Among 11 crystals that contain oxygen, we look for a degree of spin polarisation near the Fermi level of 36 % within 3 %. Candidates are run one after another with r2SCAN in the unnamed code. The structures had been relaxed beforehand with PBEsol. Below, every candidate appears with its known mean atomic mass.

```
candidate  structure  mean atomic mass (u)
FeCO3           R-3c                 23.17
VWO5            Amm2                 44.97
SrCdRuO4        I4mm                 52.16
Ba2CrNiO6     P4/mmm                 48.13
Sr2VO4        I4/mmm                 41.45
GaFe2BiO6         R3                 48.64
Li2FeCoO4      I-4m2                 24.08
TiNbO4         P-4m2                 34.13
La2GaFeO6     P4/mmm                 49.94
Sr2RuGeO6       I4/m                 44.49
BiFeO3           R3c                 62.56
```

For crystals that contain oxygen, earlier results mostly pair a higher mean atomic mass with a lower degree of spin polarisation near the Fermi level. Candidates are picked with this in mind.

The first candidate is BiFeO3, with a degree of spin polarisation near the Fermi level of 28 %. Since the result falls short, the next pick has a lower mean atomic mass: SrCdRuO4 at 52.16 u, yielding 35 %. With this result, the crystal that was looked for is found after two runs.